**Finding the share of Hg replaced by Mg at which CdHg3Te3S (Pmm2) reaches a set lattice parameter c**

Sought is the share of Hg replaced by Mg that brings the lattice parameter c of CdHg3Te3S (Pmm2) to 6.26 Å, to within 0.01 Å, as calculated with PBE in VASP. Results can be obtained for 0, 33.3, 66.7 and 100 %, and for no other settings.

The first run, at 0 %, gives 6.45 Å. At the outermost setting the value was already too high. The remaining settings therefore all lie on one side, and 66.7 % comes next, giving 6.28 Å. Since the last step helped but fell short, 100 % comes next. It gives 6.26 Å. This is within the tolerance, so the search ends here.

Listed below, in order of execution, are the runs described so far.

| share replaced (%) | c (Å) |
|---|---|
| 0 | 6.45 |
| 66.7 | 6.28 |
| 100 | 6.26 |